### Pressure needed to reach a target volume per atom in TaNbO5 (Cmcm)

Using SevenNet-0 in SevenNet, we determine at which pressure the volume per atom of TaNbO5 (Cmcm) comes to 19.2 Å³, within 0.1 Å³. For this question, results exist at 0, 2, 4 and 8 GPa only.

We begin at 0 GPa, where the calculation gives 19.5 Å³.

The value so far is too high. Since pressure lowers the volume per atom, the next setting to try is 4 GPa, which gives 18.9 Å³.

The last two results, joined by a straight line, reach the target at about 2.0 GPa. Taking the nearest available setting, 2 GPa, gives 19.2 Å³.

The value of 19.2 Å³ at 2 GPa meets the target of 19.2 Å³, so the search is complete after three runs.